Tuning the mean nearest-neighbour distance of ReMo3S8 (single layer) by varying the share of Mo replaced by V

I wanted to know at which share of Mo replaced by V the mean nearest-neighbour distance of ReMo3S8 (single layer) would come to 2.377 Å, within 0.002 Å. This was worked out with PBE calculations in GPAW. We were able to run the calculations at 0, 33.3, 66.7 and 100 % and at no other settings.

The search began at 0 %, with a result of 2.402 Å. The value from the first run was too high, and that run had been made at one end of the range of settings. This left only settings on one side, and of these 66.7 % was run next, giving 2.365 Å.

A straight line through the last two runs reached the target at about 45 %. The nearest available setting was 33.3 %, which gave 2.377 Å. This result was close enough to the target of 2.377 Å, and the search was stopped after three runs.

All the runs described above are listed in the table below, in the order in which they were carried out.

| share replaced (%) | mean nearest-neighbour distance (Å) |
|---|---|
| 0 | 2.402 |
| 66.7 | 2.365 |
| 33.3 | 2.377 |